## Minimum direct gap screening of crystals that contain carbon against a target value

This section searches 9 crystals that contain carbon for one with a minimum direct gap of 3.73 eV within 0.10 eV. Each candidate's minimum direct gap is calculated in turn with HSE06, using the unnamed plane-wave code. Structural relaxation was carried out separately, with r2SCAN, before the present calculations were run. The table below lists the known mean atomic mass of each candidate.

<table>
<tr><th>candidate</th><th>mean atomic mass (u)</th></tr>
<tr><td>SnC (R3m)</td><td>65.4</td></tr>
<tr><td>ScAuC (P6_3mc)</td><td>84.6</td></tr>
<tr><td>Al2CO (P-6m2)</td><td>20.5</td></tr>
<tr><td>CuCNO (P6_3mc)</td><td>26.4</td></tr>
<tr><td>SiC (wurtzite)</td><td>20.0</td></tr>
<tr><td>GeC (R3m)</td><td>42.3</td></tr>
<tr><td>CuSeCN (P6_3mc)</td><td>42.1</td></tr>
<tr><td>Li4TiCO6 (C2)</td><td>15.3</td></tr>
<tr><td>AuCSN (R3m)</td><td>63.8</td></tr>
</table>

Among crystals that contain carbon, a higher mean atomic mass has mostly gone with a smaller minimum direct gap in earlier results. This trend is used to choose which candidate to try.

The first candidate is Li4TiCO6, whose minimum direct gap comes out at 6.12 eV.

This is too high, so a crystal with a higher mean atomic mass comes next: GeC, whose mean atomic mass is 42.3 u. It gives 4.32 eV.

Since the result is above the target, AuCSN is chosen next for its higher mean atomic mass of 63.8 u. Its result is 2.73 eV.

The search ends without a match. Judging by the results so far and the rule used to guide the search, the sought crystal should have a mean atomic mass between 42.3 u and 63.8 u, yet none of the untried candidates falls within that range. The closest result was that of GeC, at 4.32 eV.